Target: band gap of CaMnSeS (Cm) equal to 0.528 eV, tolerance 0.004 eV. Variable: strain along [100] under uniaxial stress. Method: PBEsol. Program: VASP 6.6.1. Runs are available only at the following settings: -1.6, -0.8, 0, +0.8 and +1.6 %.

Run 1, at +1.6 %: 0.484 eV. The first run used a setting at one end of the available range and gave a value below the target. Only settings on one side remain. The next run uses 0 % and gives 0.530 eV. This is within the tolerance, and the search ends.